**Searching crystals that contain sulfur for a wanted cohesive energy**

The aim is to find, among 15 crystals that contain sulfur, one with a cohesive energy of 4.315 eV/atom, within 0.060 eV/atom. We calculate the cohesive energy for one candidate at a time with AFQMC in the unnamed plane-wave code. All geometries were relaxed with r2SCAN first, and the values here were calculated on those. The mean atomic mass is already known for every candidate and is listed below.

```
candidate  structure  mean atomic mass (u)
AgCSN            R3m                    41
InPSe2S2          C2                    61
Be2GaCuS4      I-42m                    35
LiBS2          I-42d                    20
Be4S3O         P-43m                    19
Be2AlCuS4      I-42m                    30
AgGaS2          P3m1                    60
SnS2           I-42d                    61
ZnCdSeS         Pmm2                    72
SiS2          rutile                    31
MgCdSeS         Pmm2                    62
CuBS2          I-42d                    35
AlPSe2S2          C2                    47
CuCSN            R3m                    30
LiAlS2         I-42d                    25
```

The choice is guided by earlier results for crystals that contain sulfur, where the cohesive energy is mostly lower when the mean atomic mass is higher.

The first candidate is Be4S3O, with a cohesive energy of 4.773 eV/atom. The result is above the target, so the next candidate should have a higher mean atomic mass. SiS2, with 31 u, comes out at 3.997 eV/atom. Going by a linear estimate through the last two results, the target needs a mean atomic mass of about 26 u. Next is LiAlS2, closest at 25 u, which gives 4.340 eV/atom. That fits, so the search stops with this crystal.